The task is to find, among 13 crystals that contain phosphorus, a crystal with a mean nearest-neighbour distance of 1.774 Å, within 0.030 Å. Candidates are calculated one at a time with TPSS in VASP.

Known values of mean atomic mass for all candidates are given below.

```
candidate,mean atomic mass (u)
Al2GaAsP2 (P3m1),43
Ga4As3P (Pm),67
MgSnAsP (I2_12_12_1),62
GaP (rock salt),50
Al3As2P (P3m1),44
Al2InAsP2 (P3m1),51
AlPN2 (P-4m2),21
In3SbAsP (Imm2),95
SrGaCuP2 (I-4m2),57
B3AsPN (Cm),25
TiP (rock salt),39
Na2Mg2SbP (P4mm),41
GaIn5As4P2 (Cm),84
```

Among crystals that contain phosphorus, those with a higher mean atomic mass have mostly had a larger mean nearest-neighbour distance in earlier results, and the search uses this as a guide.

For GaIn5As4P2, the first candidate, the mean nearest-neighbour distance comes out as 2.566 Å. The result is too high. The next candidate, B3AsPN, has a lower mean atomic mass (25 u) and gives 1.762 Å. The result agrees with the target of 1.774 Å within the tolerance. The search ends with this crystal.